The question addressed here is at which strain along [0001] under uniaxial stress the volume per atom of ZrMoCN (P3m1) reaches 11.325 Å³, within 0.004 Å³. It is answered by PBEsol calculations in VASP. Within the present scheme, calculations are possible exclusively at -3, -1.5, 0, +1.5 and +3 %.

The initial run is made at +1.5 % and yields 11.382 Å³. The current value is too high. It is known that stretching a crystal usually gives it more volume. The search therefore moves to -1.5 %, which yields 11.337 Å³.

The straight line through the two most recent results meets the target at roughly -2.3 %. At -3 %, the nearest setting that can be used, the calculation gives 11.327 Å³. The target, 11.325 Å³, is thus reached within the tolerance after three runs.